Wanted is the pressure at which the shortest interatomic distance of CaSe (rock salt) comes to 3.025 Å, give or take 0.003 Å. The answer comes from calculations with PBE in the unnamed code. Runs are possible only at -2, -1, 0 and 0.3 GPa.

The first run, at 0 GPa, gives 2.979 Å. So far the value is too low. It is known that pressure usually brings the atoms closer together. This points to -1 GPa as the next setting. The result is 3.001 Å. The linear estimate from the last two runs is about -2.09 GPa. The next run uses the nearest available setting, -2 GPa, and gives 3.025 Å. The result is close enough to the target. No further runs are needed.